Share of Ge replaced by Pb needed for a given gap between filled and empty levels in GeO2 (rutile)

The gap between filled and empty levels of GeO2 (rutile) is to be brought to 3.809 eV, within 0.070 eV, by varying the share of Ge replaced by Pb. Each run is an HSE06 calculation in the unnamed code. Runs are possible only at the following settings: 0, 6.25, 12.5 and 25 %.

The search starts at 12.5 %, which gives 3.026 eV. Too low. With one run the direction is unknown, so a second run is made at 25 %. It gives 2.489 eV.

The step went in the wrong direction. A run on the other side, at 0 %, yields 3.820 eV. That is within the tolerance. The search stops here, after three runs. Interpolation between the runs puts exactly 3.809 eV at about 0.17 %.